The question addressed was which of 11 crystals that contain gallium would have a mean nearest-neighbour distance of 2.56 Å with a tolerance of 0.02 Å. Calculations with r2SCAN in the unnamed code were performed on one candidate at a time. The candidates are listed below together with their mean atomic mass, which was known in advance.

```json
[
  {"candidate": "Al2Ga4P3N3 (C222)", "mean atomic mass (u)": 38.98},
  {"candidate": "ZnGa2SnN4 (I-42m)", "mean atomic mass (u)": 47.45},
  {"candidate": "Ga4Co6Ge3Sn (C2)", "mean atomic mass (u)": 69.22},
  {"candidate": "Ga2In5P7 (R3m)", "mean atomic mass (u)": 66.45},
  {"candidate": "Ga5As2P3 (R3m)", "mean atomic mass (u)": 59.14},
  {"candidate": "GaBSb2 (R3m)", "mean atomic mass (u)": 81.01},
  {"candidate": "GaCu5Hg2 (Fmmm)", "mean atomic mass (u)": 98.58},
  {"candidate": "YGaIn2O6 (P-6m2)", "mean atomic mass (u)": 48.43},
  {"candidate": "AlGa2P3 (P3m1)", "mean atomic mass (u)": 43.23},
  {"candidate": "YGaCO (P6_3mc)", "mean atomic mass (u)": 46.66},
  {"candidate": "LiGa2 (fluorite)", "mean atomic mass (u)": 48.80}
]
```

Earlier work on crystals that contain gallium had shown a general tendency for a higher mean atomic mass to accompany a larger mean nearest-neighbour distance, and the search followed this tendency. The search began with AlGa2P3, which gave a mean nearest-neighbour distance of 2.36 Å. As the value fell short of the target, the next candidate was Ga5As2P3, whose mean atomic mass was higher at 59.14 u. The result was 2.38 Å. To raise the result, a candidate with a higher mean atomic mass was selected, namely Ga4Co6Ge3Sn (69.22 u). It gave 2.40 Å. Being too low, the result led to the choice of GaBSb2, a crystal with a higher mean atomic mass of 81.01 u, which yielded 2.38 Å. The outcome for GaBSb2 did not follow the rule of thumb, showing that the mean atomic mass was only a partial guide, and the search continued. To raise the result, a candidate with a higher mean atomic mass was selected, namely GaCu5Hg2 (98.58 u). It gave 2.57 Å. The crystal was therefore the one sought, and the search concluded.